The minimum direct gap of Mg3Sc2Al3InO12 (Cm) depends on the biaxial strain in the (001) plane. We seek the setting that gives 3.638 eV, within 0.008 eV, using calculations with PBEsol in VASP 6.6.1. Only the settings 0, +0.5, +1 and +1.5 % may be used for runs. Intermediate values are not accessible.

We begin at +1.5 %, which yields 3.531 eV.

The first run was placed at one end of the range of settings, and its result came out too low. Only settings on one side are left to try, so the search moves to +0.5 %, which gives 3.614 eV.

A straight line through the last two runs reaches the target at about +0.21 %. The nearest available setting is 0 %, which gives 3.656 eV.

Between the neighbouring settings 0 % and +0.5 % the result passes through the target value 3.638 eV, but neither setting brings it within the tolerance. The best available choice is 0 %, which gives 3.656 eV. A linear estimate between the two results places the target near +0.21 %.